The aim is a crystal with a minimum direct gap of 0.432 eV, within 0.070 eV, chosen from 15 crystals that contain tellurium. Candidates are calculated one by one with r2SCAN in GPAW 26.7.0.

The table below lists the formation energy of every candidate, taken from earlier calculations.

| candidate | structure | formation energy (eV/atom) |
|---|---|---|
| RbInTe2 | I4/mcm | -0.9054 |
| AlTlCdTe4 | I-4 | -0.4325 |
| MgCdHg2Te4 | Pmm2 | -0.5111 |
| ZrTeO | half-Heusler | -0.9577 |
| Mg3Zn3TeS5 | P3m1 | -1.2187 |
| GaAgHg2Te4 | I-42m | -0.2868 |
| ZnCdHg3Te4Se | Cm | -0.3790 |
| Mg8TeSe3S4 | P3m1 | -1.4904 |
| NaAlTeS | Pmm2 | -1.0228 |
| Sn2TeS3 | C2 | -0.3626 |
| MgHg3Te4 | P-43m | -0.4252 |
| MgSnTeSe | P3m1 | -0.6449 |
| ZnCd3PbTe4Se | C222 | -0.4937 |
| Cd4HgTe5 | I-4 | -0.4954 |
| RbKTe3 | Cmc2_1 | -0.8649 |

For crystals that contain tellurium, I know from earlier results that the minimum direct gap mostly falls as the formation energy rises. Where I need a smaller minimum direct gap, I pick a candidate whose formation energy is higher.

1. For MgSnTeSe, the first candidate, I find 0.506 eV.
2. Too high, then. I move to MgCdHg2Te4, whose formation energy is higher at -0.5111 eV/atom, and get 0.724 eV.
3. The rule of thumb does not hold for MgCdHg2Te4, whose result moved away from the target. Evidently the formation energy is not everything. The search goes on. Since the value lies above the target, I choose a crystal with a higher formation energy. This is GaAgHg2Te4 (-0.2868 eV/atom), which gives 0.210 eV.
4. Drawing a straight line through the two latest points, I expect the target at a formation energy of about -0.3837 eV/atom. I take ZnCdHg3Te4Se, at -0.3790 eV/atom, the nearest one left, and obtain 0.174 eV.
5. The result for ZnCdHg3Te4Se moved away from the target, against the rule of thumb, so the formation energy is not all that matters. I carry on with the search. Since the value lies below the target, I choose a crystal with a lower formation energy. This is Cd4HgTe5 (-0.4954 eV/atom), which gives 0.830 eV.
6. From a linear estimate based on the last two results, the target should lie near a formation energy of -0.4248 eV/atom. The closest remaining candidate is MgHg3Te4 (-0.4252 eV/atom). It gives 0.443 eV.

That meets the target 0.432 eV within the tolerance, so the search ends with this crystal.